At which pressure does the band gap of ScCuS2 (P3m1) come to 0.79 eV, within 0.01 eV? I answered this with calculations using PBE in Elk. Only 0, 1.5, 3 and 6 GPa can be used as settings.

I started at 0 GPa, which gives 0.88 eV. First run: an extreme setting, and the value is too high. There is nothing further out in that direction, so the search moves the other way. 3 GPa gives 0.83 eV. A straight line through the last two runs reaches the target at about 5.4 GPa. The nearest available setting is 6 GPa, which gives 0.79 eV. The value is within the tolerance, so the search was complete after three runs.